### Biaxial strain in the (010) plane needed for a chosen band gap in Si (C2/m)

The aim here is to find the biaxial strain in the (010) plane at which Si (C2/m) has a band gap of 0.36 eV, give or take 0.02 eV. Each run uses WC in GPAW 26.7.0. The geometries come from an earlier relaxation with HSE06. The available settings are limited to 0, +1.2, +2.4 and +3.6 %.

At 0 %, the first result is 0.19 eV.

Run one used an extreme setting, and its value was too low. That leaves settings on one side only, and +1.2 % comes next, giving 0.36 eV.

This is close enough to 0.36 eV, and the search ends.